We calculate the mean nearest-neighbour distance of TiAs (P6_3/mmc) with PET-MAD-S 1.6 in UPET at several values of the shear strain between [1-100] and [11-20] until it equals 2.5415 Å within 0.0009 Å. The search is restricted to the settings 0, +1.5, +3 and +4.5 %.

First, at 0 %, the result is 2.5603 Å. Since the first run, at an end setting, already gave a value that is too high, only one side is left. Next: +1.5 %, giving 2.5540 Å.

A linear estimate puts the target at about +4.5 %, so +4.5 % is next and gives 2.5415 Å. This is within the tolerance of the target, so the search ends.